I wanted to know at which strain along [100] under uniaxial stress the density of Sr2TiNbO6 (P4/mmm) reaches 5.291 g/cm³, within 0.005 g/cm³. I answered this with calculations using MACE-MPA-0 in MACE 0.3.16. Only the settings -1.6, -0.8, 0, +0.8 and +1.6 % are open to calculation here.

A first calculation at 0 % gives 5.266 g/cm³. So far the value is too low. Since stretching a crystal usually lowers its density, I moved to −0.8 %, which gives 5.289 g/cm³. That result lies close enough to the target of 5.291 g/cm³, and the search stops after two runs.